Which of these 12 crystals that contain scandium reaches an electronic permittivity of 4.291? A miss of up to 0.200 is allowed. We compute the electronic permittivity of one candidate after another, using r2SCAN in the unnamed plane-wave code. Earlier calculations give the band gap of each candidate. They are listed below.

| candidate | band gap (eV) |
|---|---|
| Y2Sc3AlIn2N8 (Pmm2) | 1.3 |
| Y2ScGaN4 (Cm) | 1.2 |
| ScAlO3 (Cm) | 3.6 |
| Ca2ScTaO6 (Fm-3m) | 3.7 |
| Ba2ScTaO6 (Fm-3m) | 3.6 |
| YScO3 (Cm) | 4.4 |
| ScAuO2 (P6_3/mmc) | 2.2 |
| ScAl3N4 (Pm-3m) | 2.6 |
| Y2ScCuAg2O6 (C2) | 2.6 |
| ScAlGa2N4 (P-42m) | 3.0 |
| Sc2TaNbO8 (P2) | 4.2 |
| Y2Sc2Ga3N7 (Imm2) | 1.4 |

For crystals that contain scandium, earlier results link band gap and electronic permittivity. Where the band gap is larger, the electronic permittivity is mostly lower. That steers the search. Start with ScAlGa2N4. The calculated electronic permittivity is 5.521. A larger band gap should bring the value down. So we try Ca2ScTaO6, at 3.7 eV. The result is 4.303. This is the crystal we were looking for.